The share of Ir replaced by Co that brings the density of states near the Fermi level of Ga3Ir (P4_2/mnm) to 0.340 states/eV per atom ± 0.004 states/eV per atom is sought, using PBEsol in GPAW. The available settings are limited to 0, 25, 50, 75 and 100 %. No other values can be run.

The search begins at 0 %, with a result of 0.204 states/eV per atom. The opening run at the end of the available range fell short of the target. With one side excluded, 50 % is tried next. It gives 0.319 states/eV per atom. The last step went the right way but not far enough. The next run, at 75 %, gives 0.339 states/eV per atom. The result lies within the tolerance, and no further runs are needed.